There are 14 films that contain aluminium to choose from. We look for one with an ionisation energy of 7.266 eV, within 0.090 eV. The ionisation energy is calculated with PBE+D4 in CP2K, one candidate at a time. Before these calculations, all structures were relaxed with PBE. Previous calculations provide the band gap for all candidates. They are listed in the following table.

```
candidate            crystal structure                    film  band gap (eV)
Al2O3(10-11)                      R-3c                   7.9 Å            3.6
AlN(10-10)                    wurtzite                   5.4 Å            2.6
Al8SbAs4P2N(11-20)                   –   8 Å, N at the surface            1.2
Al4SbAs2P(11-20)                     –  8 Å, Sb at the surface            1.0
Al4SbAsP2(010)                      Cm                   8.1 Å            1.1
Al4GaP5(11-20)                     R3m                   5.8 Å            0.4
AlGaO3(001)                       C2/m                   5.6 Å            1.7
AlIn2N3(100)                    Cmc2_1                  15.4 Å            0.8
AlGa4P5(100)                      Imm2                   5.8 Å            0.6
Al2CS(11-20)                      R-3m                   9.6 Å            0.2
Al8BiSbAs4P2(11-20)                  –  8 Å, Bi at the surface            0.9
Al5As3P2(11-20)                    R3m                   8.0 Å            1.3
AlAs(110)                  zinc blende                  22.3 Å            1.0
AlHO2(110)                        Pnma                   6.9 Å            3.1
```

Among films that contain aluminium, a larger band gap mostly goes with a higher ionisation energy. This is known from earlier results. It guides the choice of candidates.

The first calculation is for AlHO2(110). It gives 5.903 eV. The last result is too low. We therefore try Al2O3(10-11), whose band gap of 3.6 eV is larger. This gives 7.296 eV. This is the crystal we were looking for. The search stops here.